Calculations with LDA in CP2K 2026.2 search 10 crystals that contain scandium for a volume per atom of 9.7 Å³, within 0.6 Å³. One candidate is calculated at a time. The table lists the candidates with their known mean atomic mass.

| candidate | mean atomic mass (u) |
|---|---|
| Sc2Te2Se (R3m) | 84.8 |
| ScAlO3 (R-3) | 24.0 |
| ScAgO2 (P4/mmm) | 46.2 |
| Sc2AlIn3N6 (P2/m) | 45.4 |
| ScSbTe2Se (R3m) | 100.2 |
| ScGeSbS4 (I-4m2) | 52.5 |
| ScAlO3 (Cm) | 24.0 |
| ScPb2SbO6 (Imm2) | 67.7 |
| ScAl3Ga2N6 (Cm) | 29.1 |
| YScIn2N4 (P1) | 52.4 |

Among crystals that contain scandium, a higher mean atomic mass mostly goes with a larger volume per atom, according to earlier results. The search made use of this.

1. The first calculation, for Sc2AlIn3N6, gives 11.2 Å³.
2. The result is above the target. So the next candidate has a lower mean atomic mass: ScAl3Ga2N6, at 29.1 u. It gives 11.1 Å³.
3. This is too high. A crystal with a lower mean atomic mass is next. This is ScAlO3 (R-3), with a mean atomic mass of 24.0 u. It gives 9.7 Å³.

This is the crystal that was looked for. No further crystals were checked.